This section determines, by PBE calculations in GPAW 26.7.0, the pressure for which the band gap of PbTe (rock salt) is 0.63 eV, within 0.01 eV. The structures used here had been relaxed previously with a separate method, PBEsol. The setting can take only the values 0, 1.5, 3 and 6 GPa, and no others are available for calculation.

Starting at 0 GPa, the calculation gives 0.77 eV. At the limit of the range the value obtained was higher than required. The search therefore moves inward to 1.5 GPa, for which the calculation gives 0.70 eV. A straight line through the last two runs reaches the target at about 3.0 GPa. The nearest available setting, 3 GPa, gives 0.63 eV. As this is within the tolerance of the target value, no further runs were made. The search required three runs.